At what strain along [001] under uniaxial stress does TiSiN2O (Cc) reach a minimum optical phonon frequency of 140.1 cm⁻¹, to within 0.5 cm⁻¹? Calculations with PBEsol in the unnamed code answer this. The set of possible runs is fixed: -1, -0.5, 0, +0.5 and +1 %.

The search begins with a run at 0 %, giving 142.9 cm⁻¹. Too high, then, and with one run there is no telling which direction helps. A run at +1 % follows and yields 137.8 cm⁻¹. On a straight line through the two most recent points, the target would be met at about +0.55 %. The closest available setting, +0.5 %, gives 140.4 cm⁻¹. The result lies within the tolerance, which ends the search after three runs.